To find the biaxial strain in the (10-10) plane for which the strain normal to the plane of CdS (wurtzite) is -1.01 % (within 0.20 %), I ran a series of MACE-MPA-0 calculations in MACE 0.3.16. Only -2, -1, +1 and +2 % can be used as settings.

The first run, at +2 %, gives -2.20 %. I found the value to be too low. As a crystal that is stretched in a plane usually gets thinner across it, the next setting to try was -1 %, and it gave 1.14 %. Drawing a straight line through the two most recent results puts the target at roughly +0.9 %. The nearest setting I can use is +1 %. It gives -1.12 %. This is within the tolerance of the target, so I stopped the search here.